### Which of the crystals that contain germanium has the wanted band gap

Goal: find, among 9 crystals that contain germanium, a crystal whose band gap is 2.947 eV within 0.100 eV. Calculations use HSE06 in the unnamed code, one candidate at a time. The geometries used here come from an earlier relaxation with PBE.

Already available for every candidate is the mean atomic mass, listed here.

```
candidate,structure,mean atomic mass (u)
Zr2Ge2TeO,P4mm,79
Cd4SiGeO8,I-4,48
GeO2,rutile,35
Ge3P4,Fd-3m,49
SiGe2Pb3C6,P31m,72
HfSi4Ge2SnO16,C2,34
SiGe3Sn4O16,Imm2,41
Mg2HgGeO4,R3m,48
Zn3GeO4,R3m,42
```

Among crystals that contain germanium, a higher mean atomic mass has mostly gone with a smaller band gap in earlier results, so the choice is made with that in mind. HfSi4Ge2SnO16 is calculated first and gives 5.556 eV. The result lies above the target, so the search moves to a higher mean atomic mass. Cd4SiGeO8, at 48 u, gives 2.923 eV. Found it. This crystal meets the tolerance after two runs.